Target for BaAg2S2 (P-3m1): a mean nearest-neighbour distance of 2.701 Å, within 0.002 Å. I change the biaxial strain in the (10-10) plane and calculate each setting with PBEsol in ABINIT. Runs are possible at -3, -1.5, 0, +1.5 and +3 % and at no other setting.

First setting tried: 0 %. Result: 2.715 Å. So far the result is too high. I know that stretching a crystal usually moves its atoms apart, so the next setting to try was -3 %. It gave 2.677 Å. The linear estimate from the last two runs is about -1.1 %. I used -1.5 %, the closest setting, and got 2.700 Å. Good enough: the result is within tolerance, and I made three runs in total.